**Biaxial strain in the (0001) plane required for a target density of Y2Sc2InN5 (R3m)**

Calculations with PBEsol in VASP determine the biaxial strain in the (0001) plane at which the density of Y2Sc2InN5 (R3m) comes to 5.84 g/cm³, within 0.01 g/cm³. Settings other than 0, +0.5, +1 and +1.5 % are not available.

Starting at 0 % gives 5.92 g/cm³.

Because stretching a crystal usually lowers its density, a value that is too high calls for a move to +0.5 %. That setting gives 5.88 g/cm³.

The last two runs, joined by a straight line, reach the target at about +1.00 %. The run at +1 %, the nearest setting, yields 5.84 g/cm³.

This meets the target within the tolerance, and no further runs are needed.